Among 11 crystals of space group P-6m2, one with a density of 6.23 g/cm³ to within 0.20 g/cm³ is sought. Each candidate in turn is calculated with LDA in GPAW. The following table gives the known mean atomic mass of every candidate.

| candidate | mean atomic mass (u) |
|---|---|
| ZrHfC2 | 73.43 |
| Pd3Sn | 109.49 |
| InSe | 96.90 |
| ZnCoO2 | 39.08 |
| Rh3Ir | 125.24 |
| TiMoGe2 | 72.27 |
| Y4AsPS3 | 61.97 |
| Al3Rh | 45.96 |
| LuNbSe4 | 97.29 |
| ReMoSe4 | 99.67 |
| ZrTaC2 | 74.05 |

Since earlier results for crystals of space group P-6m2 mostly pair a higher mean atomic mass with a higher density, the candidates are chosen accordingly.

For ZrTaC2, the first candidate, the calculated density is 10.33 g/cm³.

Too high a result calls for a lower mean atomic mass. The choice falls on ZnCoO2, whose mean atomic mass is 39.08 u, and it gives 6.09 g/cm³.

With this result the search is complete after two runs, and this crystal is the one sought.